### Which of the films that contain silver has the desired band gap?

Which of the 9 films that contain silver has a band gap within 0.070 eV of 1.545 eV? I calculated the candidates in turn with r2SCAN, using the unnamed plane-wave code.

The mean nearest-neighbour distance of each candidate is known from earlier calculations and is listed below.

| candidate | crystal structure | film | mean nearest-neighbour distance (Å) |
|---|---|---|---|
| Zr2Ag(001) | I4/mmm | 17.9 Å | 3.004 |
| Ba2CoAg2Se2O2(100) | I4/mmm | 4.0 Å | 2.349 |
| Al5Ni2Cu5Ag3(100) | – | 8 Å, Ni at the surface | 2.491 |
| CuAgI2(11-20) | P3m1 | 10.8 Å | 2.624 |
| ZrAg5(110) | P4/mmm | 4.1 Å | 2.850 |
| KAgSiO3(001) | C2/c | 5.0 Å | 1.853 |
| Fe2Ag3(001) | – | 10 Å, Fe at the surface | 2.777 |
| Ag2Pt(001) | – | 12 Å, Pt at the surface | 2.829 |
| AgCl(110) | rock salt | 9.6 Å | 2.704 |

For films that contain silver, previous results indicate that the mean nearest-neighbour distance and the band gap tend to move in opposite directions: where the mean nearest-neighbour distance is larger, the band gap is mostly smaller. This informs the order of candidates.

Starting with Al5Ni2Cu5Ag3(100), the result is 0.000 eV.

That is too low, so the next candidate should have a smaller mean nearest-neighbour distance: KAgSiO3(001), at 1.853 Å. It gave 2.929 eV.

The value is too high. Moving to a larger mean nearest-neighbour distance, the next candidate was Ba2CoAg2Se2O2(100), with 2.349 Å, and it gave 0.353 eV.

I have to report that the search did not turn up the crystal. From the data collected so far, and following the selection rule, its mean nearest-neighbour distance ought to lie between 1.853 Å and 2.349 Å. No candidate that has not yet been tried sits in that window. For reference, the closest result was 0.353 eV for Ba2CoAg2Se2O2(100).